The question addressed here is which of 15 crystals with the zinc-blende structure reaches a heat capacity at 300 K of 9 J/(K·mol of atoms), allowing a deviation of 1 J/(K·mol of atoms). Candidates were calculated singly with PET-OMAD-S in UPET 0.3.1. The table below lists the mean atomic mass of each candidate, which is already known.

```
candidate  mean atomic mass (u)
SiSn                       73.4
ZnO                        40.7
AlSb                       74.4
GeSn                       95.7
BaO                        76.7
CdSe                       95.7
MgS                        28.2
BSb                        66.3
ZnSe                       72.2
CuI                        95.2
AlP                        29.0
BN                         12.4
GeC                        42.3
InAs                       94.9
BeS                        20.5
```

Within crystals with the zinc-blende structure, the mean atomic mass and the heat capacity at 300 K have mostly risen together in earlier results, those with a higher mean atomic mass having a higher heat capacity at 300 K. The next candidate is chosen accordingly. The value obtained for AlSb, the starting candidate, is 23 J/(K·mol of atoms). As the result exceeds the target, the search moves to a lower mean atomic mass. The next candidate, BN (12.4 u), yields 9 J/(K·mol of atoms). Since the value is within the tolerance, this crystal is identified as the one sought, and no further candidates need to be examined.